# What pressure gives Ti3NbSi2Ge2 (Pmmm) the lattice parameter b we are after

You wanted to know what pressure brings the lattice parameter b of Ti3NbSi2Ge2 (Pmmm) to 4.4761 Å, give or take 0.0200 Å. I ran MACE-MPA-0 calculations in MACE 0.3.16 to find out. The calculations can only be run at 0, 4, 8 and 16 GPa.

Starting at 0 GPa, I obtained 4.6189 Å.

So far the value had come out too high. As pressure usually shortens the lattice parameters, the sensible next step was 4 GPa, and that run gave 4.5257 Å.

Fitting a straight line to the last two runs points to about 6.1 GPa. The run at 8 GPa, as close to that as the settings allow, gave 4.4477 Å.

None of the available settings gets within the tolerance. The target of 4.4761 Å sits between the results for 4 GPa and 8 GPa, adjacent settings, and the better of them is 8 GPa with 4.4477 Å. A linear interpolation suggests the target would be reached at about 6.5 GPa.